Which of 9 crystals that contain germanium has a minimum direct gap of 2.158 eV, within 0.100 eV? The minimum direct gap is calculated for one candidate at a time with HSE06 in VASP. All structures used here had first been relaxed with r2SCAN+rVV10.

The mean atomic mass of each candidate is already known and is listed below.

```
candidate,mean atomic mass (u)
GeH4 (P2_12_12_1),15
Zn2GeSn3O6 (P4mm),55
Ge4SnTe4Se (R3m),100
Ge2Bi2Se5 (P-3m1),106
Ge2BiSbTe5 (R3m),124
GeSiC2 (R3m),31
ScGeBi3Te7 (P3m1),136
GeBi4Te6S (P-3m1),142
GeSb4Te6S (P-3m1),113
```

Earlier results for crystals that contain germanium show that those with a higher mean atomic mass mostly have a smaller minimum direct gap. This guides the choice of candidate.

The first calculation, for GeSb4Te6S, yields 0.493 eV. The value lies below the target, so Zn2GeSn3O6, whose mean atomic mass of 55 u is lower, is calculated next, giving 2.577 eV. The value lies above the target, so Ge4SnTe4Se, whose mean atomic mass of 100 u is higher, is calculated next, giving 0.881 eV. The mean atomic mass of the wanted crystal should lie between 55 u and 100 u, on the evidence of the results so far and the rule behind the search. No untried candidate is to be found there, so the search stopped after three runs. The nearest result was 2.577 eV, for Zn2GeSn3O6.